TiAl (P4/mmm): finding the biaxial strain in the plane normal to [001] that gives the wanted volume per atom

The question is at which biaxial strain in the plane normal to [001] the volume per atom of TiAl (P4/mmm) reaches 15.65 Å³, within 0.03 Å³. I answered it with calculations using r2SCAN in the unnamed code. The available runs are at -3, -2.5, -2, -1, -0.5 and 0 %, and computing at any other setting was not possible.

Starting at 0 %, the result is 16.07 Å³. The value so far is too high. Since stretching a crystal usually gives it more volume, the next setting to try is -1 %, which gave 15.89 Å³.

A straight line through the last two runs reaches the target at about -2.33 %. The nearest available setting is -2.5 %, which gives 15.63 Å³. With that, the target is met within tolerance and no further runs are needed.